Searching films that contain gallium for a wanted band gap

Among 10 films that contain gallium, the aim is one with a band gap of 2.5 eV, within 0.1 eV. Candidates are calculated one after another with PBE in VASP. Below is the mean nearest-neighbour distance of each candidate, taken from earlier calculations.

| candidate | crystal structure | film | mean nearest-neighbour distance (Å) |
|---|---|---|---|
| Ga2Ni3Sb2(001) | C2/m | 15.4 Å | 2.433 |
| Al5GaN6(10-10) | P31m | 14.1 Å | 1.874 |
| Al2GaAs2N(100) | Imm2 | 3.8 Å | 2.036 |
| GaIn2Te3(100) | Immm | 6.5 Å | 3.018 |
| MgAlGaO4(11-20) | R3m | 6.3 Å | 1.867 |
| GaIn2P3(100) | I-4m2 | 6.1 Å | 2.479 |
| AlGa2P2N(010) | – | 7 Å, P at the surface | 2.048 |
| GaInSbAs(010) | Pmm2 | 6.6 Å | 2.655 |
| Al2GaP3(010) | Cc | 11.7 Å | 2.358 |
| GaInN2(010) | Pmc2_1 | 17.7 Å | 2.010 |

Earlier results for films that contain gallium point to a rule that holds for most of them: a larger mean nearest-neighbour distance goes with a smaller band gap. The candidates were picked on that basis.

I started with GaInN2(010). Its band gap comes out as 0.4 eV.

The value is too low, so a smaller mean nearest-neighbour distance is needed. MgAlGaO4(11-20), at 1.867 Å, gives 2.5 eV.

This is the crystal in question. The search is finished after two runs.